The aim here is to find the shear strain between [1-100] and [0001] at which Ga3AsP2 (P3m1) attains a minimum direct gap of 1.10 eV, to within 0.01 eV. The minimum direct gap is computed with PBEsol in VASP. No settings other than 0, +1.8, +3.6 and +5.4 % were considered in the runs.

The search opens with a run at 0 %, which gives 1.19 eV.

Starting from an end setting, the search obtained a value above the target, so only settings on the opposite side remain under consideration. Of these, +3.6 % is taken next and gives 1.10 eV. The value falls within the tolerance, and the search stops here, having used two runs.